The question is which of 13 crystals of space group P-3m1 reaches an effective hole mass of 1.191 mₑ, with a tolerance of 0.050 mₑ. PBEsol calculations in Quantum ESPRESSO test one candidate at a time. The following values of band gap for the candidates come from earlier calculations.

```
candidate    band gap (eV)
Li2SnO2              0.773
NaLiS2               1.085
Mg3P2                1.123
ScAl2BiO6            1.905
Zr2SN2               0.534
Li6I3N               2.028
Sr2CaSe3             1.960
SrAg2S2              0.731
CaBe2N2              1.855
SrCa2Te3             1.360
BaZn2P2              0.467
BaMgAg2P2O8          2.093
BaMg2Sb2             0.805
```

Within crystals of space group P-3m1, band gap and effective hole mass mostly rise together in earlier results, with a larger band gap giving a larger effective hole mass. This guides which candidate comes next.

CaBe2N2 comes first. Its effective hole mass is 0.552 mₑ. Too low, so the search moves to a larger band gap. BaMgAg2P2O8, at 2.093 eV, gives 1.559 mₑ. A linear estimate puts the target near a band gap of 2.006 eV, so Li6I3N, the nearest remaining at 2.028 eV, comes next. The result is 1.173 mₑ. Its result matches the target of 1.191 mₑ within the tolerance, and the search stops after three runs.